At which biaxial strain in the (0001) plane does BAs (wurtzite) have a band gap of 1.682 eV? A deviation of up to 0.007 eV is accepted. The search uses G0W0@PBE calculations run in VASP. Structures were not relaxed in this step. They had been relaxed beforehand with PBE. Calculations can be performed at -1, 0, +1 and +2 % and at no other setting.

The first run is made at -1 %. It gives 1.777 eV. The first run used a setting at one end of the range. Its result was too high. Only settings on one side now remain. The next run uses +1 %. It gives 1.687 eV. The condition is fulfilled. No further runs are needed.